This section seeks the biaxial strain in the (010) plane at which ZrHfSi2 (Pmc2_1) attains a volume per atom of 17.688 Å³, to within 0.030 Å³, using PBE as implemented in Quantum ESPRESSO. Calculations are available only at -0.8, 0, +0.8 and +1.6 %, so the answer can be given only in terms of these settings.

Starting at 0 %, the first run returns 17.467 Å³. The present value is too low. Given that stretching a crystal usually gives it more volume, the appropriate step is towards +0.8 %, and the run at that setting returned 17.674 Å³. This falls within the tolerance around the target of 17.688 Å³, so the search closes after two runs.